The aim is to find the biaxial strain in the (11-20) plane that brings the volume per atom of InBSbN (P3m1) to 17.249 Å³, within a tolerance of 0.030 Å³. The calculations are carried out with PBEsol in the unnamed code. It should be recorded that runs were possible at -0.75, 0, +0.75 and +1.5 % and at no other settings.

A first calculation was made at 0 %. It gave 17.073 Å³. Since the value so far is too low and stretching a crystal usually gives it more volume, the search continued with +1.5 %. This run gave 17.437 Å³. According to a linear estimate based on the last two runs, the target lies at about +0.73 %. The nearest possible setting is +0.75 %, and it gave 17.258 Å³. The target is thus met within the tolerance, and the search concludes.